This part of the data set records a search for the pressure that brings the transverse speed of sound of ZrN (rock salt) to 4.642 km/s, to within 0.006 km/s, using calculations with PBEsol in Quantum ESPRESSO. The settings available for runs are 0, 2.5, 5 and 10 GPa, and each run uses exactly one of them.

The initial run is made at 5 GPa and gives 4.683 km/s. This is too high, and a single run does not show which way to move, so a second run is made at 10 GPa, which gives 4.735 km/s. According to a linear estimate based on the last two runs, the target is reached at about 1.1 GPa. The nearest available setting is 0 GPa, where the result is 4.624 km/s. Drawing a straight line through the two most recent results puts the target at about 1.6 GPa. The closest setting that can be used is 2.5 GPa, which gives 4.654 km/s. No available setting gives a result within the tolerance of the target. The two neighbouring settings 0 GPa and 2.5 GPa bracket 4.642 km/s, and the closer of them, 2.5 GPa, gives 4.654 km/s. A straight line between their results would reach the target at about 1.5 GPa.

All of the runs discussed so far are collected in the following table, in the order in which they were made.

```
pressure (GPa),transverse speed of sound (km/s)
5,4.683
10,4.735
0,4.624
2.5,4.654
```